**The search for a specified band gap among crystals of four elements**

Among 14 crystals of four elements, we seek one with a band gap of 4.17 eV (within 0.10 eV). Candidates are calculated singly, with G0W0@PBE in VASP, until one meets this. Before these calculations, the structures were relaxed with PBE. The table below gives the mean atomic mass of each candidate, which is known in advance.

```
candidate           mean atomic mass (u)
Ga2In2AsP3 (Cmm2)                     67
ZnCdTeSe (P3m1)                       96
LaScBi2O6 (R3)                        70
NaZr2BiO6 (P4mm)                      51
AlGaAsP (R3m)                         51
Zr2HfTiO8 (P1)                        45
Na2TaNbO6 (P4/mmm)                    42
BaCaSeO (P4/mmm)                      68
CdHSeCl (P6_3mc)                      57
CsHf2InO6 (P4/mmm)                    70
Na2NbSbO6 (Fm-3m)                     36
K2TaNbO6 (P4mm)                       45
NaTi2BiO6 (C2/m)                      42
ZnCdTeSe (Pmm2)                       96
```

Among crystals of four elements, a higher mean atomic mass has mostly gone together with a smaller band gap in earlier results, and this is used to choose among the candidates.

For the first candidate, AlGaAsP, the band gap comes out at 1.87 eV. The result is below the target. We therefore move to a lower mean atomic mass and take Na2NbSbO6 (36 u), which gives 4.13 eV. This crystal meets the requirement, and the search is complete.